Out of 15 crystals with the rock-salt structure we seek one whose bulk modulus is 156.4 GPa to within 5.0 GPa, computing the bulk modulus for one candidate at a time with PET-OMAD-S in UPET.

The following values of mean nearest-neighbour distance come from earlier calculations on the candidates.

```
candidate	mean nearest-neighbour distance (Å)
TaC	2.220
TlBr	3.278
HgTe	3.000
GaP	2.544
ZrS	2.582
CsI	3.816
TiAs	2.561
NiS	2.324
GeTe	2.949
SiSn	2.787
YSb	3.057
CuSe	2.521
CsF	2.973
BeTe	2.651
BaTe	3.472
```

For crystals with the rock-salt structure, earlier results suggest that the mean nearest-neighbour distance and the bulk modulus mostly move in opposite directions. Candidates with a larger mean nearest-neighbour distance are therefore expected to have a lower bulk modulus.

Candidate 1 is CuSe, giving 109.4 GPa.

The value is too low, so the search turns to a smaller mean nearest-neighbour distance: TaC, at 2.220 Å, gives 307.3 GPa.

The value is too high, so the search turns to a larger mean nearest-neighbour distance: NiS, at 2.324 Å, gives 157.1 GPa.

That is within the tolerance, so this is the crystal the search was meant to find.